This entry follows a search among 12 crystals that contain lanthanum for a formation energy of -0.480 eV/atom, to within 0.100 eV/atom. Each candidate was calculated in turn with LDA in Quantum ESPRESSO. Previous calculations already provide the mean nearest-neighbour distance for all candidates. They are collected in the table.

| candidate | structure | mean nearest-neighbour distance (Å) |
|---|---|---|
| CsLaO2 | P4mm | 2.41 |
| LaPb3 | Cu3Au type | 3.41 |
| La2TiFeS6 | Fm-3m | 2.40 |
| SrLaCu4Si4 | Cmmm | 2.53 |
| LaFeO3 | cubic perovskite | 2.04 |
| La4Te3S | Pm-3m | 3.11 |
| LaYSc2O6 | Cm | 2.08 |
| La2MgGeO6 | R-3 | 2.00 |
| La2TiMnO6 | Fm-3m | 2.05 |
| LaSn3 | Cu3Au type | 3.32 |
| LaPb3Te4 | Pm-3m | 3.20 |
| La2AlRuO6 | P4/mmm | 2.03 |

Among crystals that contain lanthanum, a larger mean nearest-neighbour distance has mostly gone with a higher formation energy in earlier results, and the search uses this. Starting with La2MgGeO6, the calculated formation energy is -3.241 eV/atom. Below the target, so the search turns to a larger mean nearest-neighbour distance. For LaPb3Te4, with a mean nearest-neighbour distance of 3.20 Å, the result is -0.638 eV/atom. Drawing a straight line through the two most recent results gives a mean nearest-neighbour distance of roughly 3.27 Å. Among those left, LaSn3 (3.32 Å) is nearest, and its result is -0.651 eV/atom. With LaSn3 the value went the wrong way, contrary to the rule of thumb. Clearly the mean nearest-neighbour distance does not decide everything, and the search goes on. Since the value is too low, the next candidate should have a larger mean nearest-neighbour distance. That is LaPb3, at 3.41 Å, and it yields -0.526 eV/atom. So this is the crystal we were after, and no further candidates need checking.